### Determination of the thickness of a film with (11-20) faces at which CdTe (wurtzite) attains a given electron affinity

At what thickness of a film with (11-20) faces does the electron affinity of CdTe (wurtzite) come to 3.15 eV? A result within 0.03 eV is accepted, and each run is made with HSE06@PBE in GPAW 26.7.0. The calculations were performed on structures previously relaxed with PBE. Calculations can be carried out at the following settings only: 4.7, 7, 9.3 and 11.6 Å.

First, the calculation is carried out at 9.3 Å. The result is 3.66 eV. The value exceeds the target, but one run does not show which way to go. A further run at 4.7 Å is made, and 3.17 eV is obtained. The result agrees with the target within the tolerance, so the search is stopped after two runs.